The aim is to find the biaxial strain in its plane at which VWS4 (single layer) has a film height of 3.13 Å, to within 0.01 Å. Calculations were carried out with PBEsol in GPAW 26.7.0. The available settings are limited to -3, -1.5, 0, +1.5 and +3 %.

The value obtained at +3 %, the starting point, is 2.99 Å. With the first run at the outermost setting and its value too low, only settings on the opposite side are left to consider. The next run, at 0 %, gives 3.05 Å. According to a straight line through the last two values, the target should be met at roughly −4.0 %. The run at −3 %, the nearest setting available, gives 3.13 Å. This value meets the target within the tolerance, and the search is therefore complete.